Target: a mean nearest-neighbour distance of 2.6696 Å for CuAu (P4/mmm), within 0.0050 Å. The setting varied is pressure, and each run is carried out with PBE+D3(BJ) in CP2K. Only the settings 0, 5, 10 and 20 GPa are available for runs in this workflow.

The first run, at 0 GPa, gives 2.6852 Å.

Because pressure usually brings the atoms closer together and the current value is too high, the workflow selects 5 GPa as the next setting. It returns 2.6595 Å.

The search ends without a match. Settings 0 GPa and 5 GPa are adjacent and bracket 2.6696 Å, yet both results fall outside the tolerance. Of the two, 5 GPa comes closest with 2.6595 Å, and linear interpolation places the target at roughly 3.0 GPa.